Among 11 crystals that contain carbon, I searched for one whose density is 10.53 g/cm³ to within 0.30 g/cm³. Each candidate was calculated separately with PBEsol in GPAW.

Known mean atomic mass of the candidates:

```
candidate          mean atomic mass (u)
VRuCN (P3m1)                      44.51
Zr2TlC (P6_3/mmc)                 99.71
TaNb2CN2 (P3m1)                   67.80
Si4GeC3 (P6_3mc)                  27.63
ZrTa2C3 (I4/mmm)                  81.53
Zr2HfWC4 (Cm)                     74.10
B4C (R-3m)                        11.05
NbGaC2 (P-3m1)                    46.66
Si3Ge5Sn3C (P3m1)                 67.96
Ni3PbC (Pm-3m)                    79.06
Hf2TaC2N (P-3m1)                  95.99
```

For crystals that contain carbon, earlier results show that a higher mean atomic mass mostly goes with a higher density, and I choose the next candidate on that basis.

My first calculation was for Si4GeC3. It gave 3.63 g/cm³. The result is below the target. Next came ZrTa2C3, with a higher mean atomic mass of 81.53 u, which gave 11.81 g/cm³. From a straight line through the last two results, the target lies at a mean atomic mass of about 73.10 u. The run for Zr2HfWC4, the nearest remaining candidate at 74.10 u, gave 10.42 g/cm³. This crystal is the one I was looking for.